### Finding the biaxial strain in the (110) plane at which Bi2SeO2 (I4/mmm) reaches a target band gap

Target: a band gap of 0.325 eV for Bi2SeO2 (I4/mmm), within 0.006 eV. Setting to vary: biaxial strain in the (110) plane. Each value is calculated with PBEsol in VASP 6.6.1. Only 0, +1.2, +2.4 and +3.6 % can be used as settings.

The first run is at 0 %. It gives 0.436 eV. The first run used the setting at one end of the range, and its value came out too high. Only settings on one side remain, so +1.2 % is next. It gives 0.404 eV.

The linear estimate from the last two runs is about +4.2 %. We take +3.6 %, the closest available setting. The result is 0.322 eV. The tolerance is met, and no further run is needed.